Target for FeCo2Si (Heusler): a volume per atom of 10.633 Å³, within 0.005 Å³. I vary the biaxial strain in the (001) plane and calculate each setting with PBEsol in VASP. I can only run the calculations at -1, -0.5, 0, +0.5 and +1 %.

First run at 0 %: 10.654 Å³.

The last result is too high, and stretching a crystal usually gives it more volume. I therefore chose -0.5 % as the next setting. Result: 10.634 Å³.

The result matches the target of 10.633 Å³ closely enough, so I end the search.